### Screening crystals of three elements for a target density

We look among 13 crystals of three elements for one with a density of 7.659 g/cm³, within 0.300 g/cm³. The candidates are calculated one after the other with PET-OMAD-S, using UPET.

The table below gives the mean atomic mass of each candidate, which is known in advance.

| candidate | structure | mean atomic mass (u) |
|---|---|---|
| LiGa2Rh | Heusler | 62 |
| ZrVSi4 | F222 | 42 |
| Mo6SnAs | Pm-3 | 96 |
| Al2Cu5Ag | R-3m | 60 |
| LaPO4 | I4_1/amd | 39 |
| SrLiSb | Pnma | 72 |
| In4SbAs3 | Cm | 101 |
| Sc4InN5 | C2/m | 36 |
| GaInAs2 | R-3m | 84 |
| Na3LiS4 | P-6m2 | 26 |
| Hf2NbN3 | Cmmm | 82 |
| AlCuO2 | P6_3/mmc | 31 |
| ZrW3N4 | Pm-3m | 87 |

Within crystals of three elements, earlier calculations suggest that a higher mean atomic mass usually comes with a higher density. That tendency guides which candidate is tried next.

1. For the first candidate, ZrVSi4, the density comes out at 4.891 g/cm³.
2. Since the value falls short of the target, the next candidate should have a higher mean atomic mass. This is LiGa2Rh, at 62 u, which yields 7.727 g/cm³.

This is the crystal that was sought, so the search stops after two runs.